Finding one of the crystals of space group P4/nmm with the wanted volume per atom

We have been working through 13 crystals of space group P4/nmm to find one with a volume per atom of 17.45 Å³, within 0.30 Å³, by calculating the volume per atom of each candidate in turn with MACE-MPA-0 in MACE 0.3.16.

We started from the known mean atomic mass of all candidates, given in the table below.

| candidate | mean atomic mass (u) |
|---|---|
| LaFePS | 64.4 |
| Lu2BiN | 143.2 |
| Li2CeP2 | 43.2 |
| NaZnP | 39.8 |
| KLaTiO4 | 41.4 |
| WO3 | 58.0 |
| ZrSnTe | 112.5 |
| ZrCu | 77.4 |
| Zr2CN | 52.1 |
| MoSbN | 77.2 |
| VPdSi | 61.8 |
| LaNiBP | 59.8 |
| MoO3 | 36.0 |

Among crystals of space group P4/nmm, a higher mean atomic mass has generally gone together with a larger volume per atom in earlier results, so the search was steered accordingly.

The first candidate was Zr2CN, whose volume per atom came out as 12.70 Å³. With the value below the target, we moved to ZrSnTe, whose mean atomic mass of 112.5 u is higher, and found 24.44 Å³. From a linear estimate based on the last two results we expected the target near a mean atomic mass of 76.5 u, so we took MoSbN, the closest remaining candidate at 77.2 u, and obtained 17.33 Å³. The search therefore stopped with this crystal as the one being looked for.